**Screening crystals of space group P6_3/mmc by density**

Among 12 crystals of space group P6_3/mmc, we look for a density of 4.589 g/cm³ within 0.400 g/cm³, running PBE calculations in VASP 6.6.1 for one candidate at a time.

For every candidate, the mean atomic mass is known in advance. The table lists it.

| candidate | mean atomic mass (u) |
|---|---|
| CsLiTe2 | 98.8 |
| AlP | 29.0 |
| Na3As | 36.0 |
| Ta3C2 | 113.4 |
| Co | 58.9 |
| YMgGe | 61.9 |
| CaMg2 | 29.6 |
| MgCd3 | 90.4 |
| SrMg2 | 45.4 |
| TaCr2 | 95.0 |
| Na3Sb | 47.7 |
| Na3Bi | 69.5 |

The search relies on earlier results for crystals of space group P6_3/mmc, in which a higher mean atomic mass mostly comes with a higher density. We start with MgCd3, which gives 6.856 g/cm³. We are above the target and move to a lower mean atomic mass: YMgGe, at 61.9 u, yields 4.716 g/cm³. This crystal meets the criterion, and the search closes.